Our target is a minimum optical phonon frequency of 101 cm⁻¹ for Al3CuPt (P3m1), with a tolerance of 1 cm⁻¹. The quantity to vary is the biaxial strain in the (0001) plane. Calculations are done with PBE in VASP. The calculations are limited to the settings -1, 0, +1 and +2 %.

Start with a run at -1 %. This gives 113 cm⁻¹. The first setting lies at the end of the range. Its value is too high. So the search continues on the one side that is left, with +1 %. This gives 101 cm⁻¹. The value matches the target within the tolerance. The search is complete after two runs.